The biaxial strain in the (001) plane at which the volume per atom of Zn2SnPb (Pm) equals 23.08 Å³, to within 0.05 Å³, is found by calculations in SIESTA with PBE. Only the following settings are available for calculation: -2, -1, 0, +1 and +2 %.

The first run, at 0 %, gives 22.97 Å³. The last result is too low, and stretching a crystal usually gives it more volume. Accordingly, +1 % is tried next. It yields 23.24 Å³. Result: no setting is within the tolerance. The target 23.08 Å³ is bracketed by the neighbours 0 % and +1 %, but both miss it. Closest: 0 %, with 22.97 Å³. Linear estimate for the target: about +0.4 %.